### Biaxial strain in the (001) plane needed for a given strain normal to the plane in SiGe2Sn3 (Imm2)

This entry records a search for the biaxial strain in the (001) plane at which SiGe2Sn3 (Imm2) attains a strain normal to the plane of -0.82 % to within 0.20 %, using PBEsol in VASP. For this question the available runs cover -2, -1, +1 and +2 % only.

The search begins at -1 %, where the result is 0.93 %. The value so far is too high, and since a crystal that is stretched in a plane usually gets thinner across it, the next setting to try is +2 %, which gives -1.92 %. By a linear estimate from the last two runs, the target should lie near +0.8 %. Using the closest available setting, +1 %, gives -0.95 %. The value is close enough to the target of -0.82 %, which ends the search after three runs.